# Reaching a target mean nearest-neighbour distance in Si2GeSn3N8 (Pm) by adjusting the biaxial strain in the (001) plane

The question here is at which biaxial strain in the (001) plane the mean nearest-neighbour distance of Si2GeSn3N8 (Pm) reaches 1.8475 Å, within 0.0005 Å. We answer it with PBEsol calculations in VASP 6.6.1. The available settings are limited to 0, +1, +2 and +3 %.

The first run, at 0 %, gives 1.8432 Å. Our current value is too low, and stretching a crystal usually moves its atoms apart. The search therefore moves to +2 %, which gives 1.8485 Å. The target lies between the results at 0 % and +2 %, so we try +1 %, which lies between them. It gives 1.8458 Å. The target of 1.8475 Å sits between the results for +1 % and +2 %, two neighbouring settings, but neither comes within the tolerance. The search therefore ends with no setting found. The closer result belongs to +2 % at 1.8485 Å, and a straight line between the two gives about +1.6 % as the point where the target would be met.

The following table gathers every run described so far, listed in the order they were made.

| strain (%) | mean nearest-neighbour distance (Å) |
|---|---|
| 0 | 1.8432 |
| 2 | 1.8485 |
| 1 | 1.8458 |